# Finding the strain along [010] under uniaxial stress that gives Al2Ga4As3P3 (P1) a chosen band gap

This search concerns Al2Ga4As3P3 (P1). We want its band gap to come to 0.940 eV, within 0.020 eV, by choosing the strain along [010] under uniaxial stress. Each setting is calculated with PBEsol+D3(BJ) in GPAW 26.7.0. The structures used here come from an earlier relaxation with r2SCAN. The calculations can be done only at -3, -2, -1 and 0 %.

The first setting tried is 0 %. It yields 1.313 eV. The first run used the setting at one end of the range, and its result was too high. Only settings on one side of it are left. The next run uses -2 %. It gives 1.085 eV. Draw a straight line through the last two results. It meets the target near -3.3 %. The closest setting we can use is -3 %, which gives 0.952 eV. The tolerance is met. The search took three runs in total.